At which share of Mo replaced by W does the density of HfTa2Mo3C6 (Pm) come to 11.210 g/cm³, within 0.200 g/cm³? Calculations with PBE in CP2K give the answer. Calculations are available only at the following settings: 0, 33.3, 66.7 and 100 %.

At 100 %, the first run gives 14.743 g/cm³.

With the first run at the edge of the range and its value too high, there is just one direction left. We continue with 66.7 % and obtain 13.597 g/cm³.

The value moved toward the target, though not far enough. A run further on, at 33.3 %, gives 12.447 g/cm³.

That moved in the right direction but fell short, so we go on to 0 % and get 11.311 g/cm³.

This meets the target within the tolerance. In total the search took four runs.